Ba2ZrSnO6 (P4/mmm): the strain along [001] under uniaxial stress required for a given mean nearest-neighbour distance

For Ba2ZrSnO6 (P4/mmm), the strain along [001] under uniaxial stress was sought at which the mean nearest-neighbour distance equals 2.254 Å, within 0.001 Å. The answer was obtained from PET-OMat-S calculations in UPET. Only -3, -2, -1 and 0 % are available as settings for these runs.

A first run was made at 0 % and gave 2.271 Å. Because the result so far was too high and stretching a crystal usually moves its atoms apart, -1 % was chosen next. It gave 2.262 Å.

By a linear estimate through the last two runs, about -1.9 % would be needed. At -2 %, the nearest setting available, 2.254 Å was obtained. That meets the target: at -2 %, a value of 2.254 Å was obtained, after three runs in total.